This search fixes the pressure for which FeCoPt (Imm2) reaches a density of 14.019 g/cm³, give or take 0.020 g/cm³. Calculations: PBEsol, VASP. We can run the calculations only at 0, 2, 4 and 6 GPa.

First run at 0 GPa: 13.803 g/cm³. So far the value is too low, and pressure raises the density. This points to 2 GPa as the next setting. It gives 13.918 g/cm³. From the last two runs a straight line gives roughly 3.8 GPa. We take 4 GPa as the nearest setting. Result: 14.030 g/cm³. The result falls within the tolerance, and the search ends.

Below, every run from this note appears in the order of execution.

```
pressure (GPa)  density (g/cm³)
0                        13.803
2                        13.918
4                        14.030
```